The aim is to identify, among 9 films with (11-20) faces, one with a surface energy of 0.9 J/m² within 0.1 J/m², and to this end the candidates are calculated one at a time with MACE-MPA-0 in MACE.

Earlier calculations have already provided the mean nearest-neighbour distance for every candidate, and these values are collected below.

| candidate | crystal structure | film | mean nearest-neighbour distance (Å) |
|---|---|---|---|
| CaEu(11-20) | WC type | 7.8 Å | 3.9044 |
| GaInO3(11-20) | R3c | 5.3 Å | 1.9748 |
| TiNbN2(11-20) | P-6m2 | 7.4 Å | 2.0691 |
| CoAg(11-20) | R-3m | 8.1 Å | 2.4985 |
| LiGaGe(11-20) | P6_3mc | 8.4 Å | 2.6049 |
| CuAu(11-20) | WC type | 8.6 Å | 2.5964 |
| Al2Ga2PN3(11-20) | P3m1 | 5.0 Å | 1.9272 |
| MgZnSe2(11-20) | R3m | 6.1 Å | 2.4660 |
| ScAlN2(11-20) | R-3m | 7.6 Å | 2.0444 |

Among films with (11-20) faces, a larger mean nearest-neighbour distance has mostly gone together with a lower surface energy in earlier results, which provides a guide for the search.

1. The first candidate is GaInO3(11-20), and its surface energy is calculated to be 1.1 J/m².
2. With the value too high, the next choice is TiNbN2(11-20), which has a larger mean nearest-neighbour distance of 2.0691 Å and gives 2.3 J/m².
3. With TiNbN2(11-20), the result moves away from the target rather than towards it, indicating that the mean nearest-neighbour distance is not the whole story. The search continues with the remaining candidates. Because the value exceeds the target, LiGaGe(11-20) is tried next, since its mean nearest-neighbour distance of 2.6049 Å is larger. It returns 0.6 J/m².
4. A linear estimate based on the last two results suggests a mean nearest-neighbour distance of about 2.5103 Å. Of the remaining crystals, CoAg(11-20) (2.4985 Å) lies nearest to this, and its result is 0.9 J/m².

This crystal is therefore the one that was sought, and the search ends here.